# Tuning the biaxial strain in the (0001) plane to reach a chosen strain normal to the plane in VSiC2 (P3m1)

Take VSiC2 (P3m1). We change its biaxial strain in the (0001) plane until the strain normal to the plane is 0.6 %, within 0.1 %. The calculations are PET-OMAD-S, done in UPET. Nothing between the listed points is computed. The available settings are -1.6, -0.8, +0.8 and +1.6 %.

The first run is at +1.6 %. It gives −1.1 %.

The value came out too low. What we know is that a crystal that is stretched in a plane usually gets thinner across it. So +0.8 % is the sensible next step. It gives −0.5 %.

Use the last two points for a linear estimate. That gives about −0.67 %. The available setting nearest to it is −0.8 %, with 0.6 %.

That result falls inside the tolerance. The search ends here, with three runs in total.